For SiGe5Sn2 (P3m1), the question is which strain along [0001] under uniaxial stress brings the volume per atom to 25.35 Å³ within 0.02 Å³. Calculations with PBEsol in GPAW 26.7.0 were used to find out. Only a fixed set of settings was available for the calculations, namely 0, +0.75, +1.5 and +2.25 %, so the answer has to be one of these.

The search began with a run at +1.5 %, giving 25.61 Å³. It is known that stretching a crystal usually gives it more volume. As the result up to this point was too high, this pointed towards +0.75 %, which gave 25.48 Å³. The last two runs, joined by a straight line, point to about 0.00 %. At 0 %, the closest setting to that, the value is 25.34 Å³. This is within the tolerance, so the search ended here.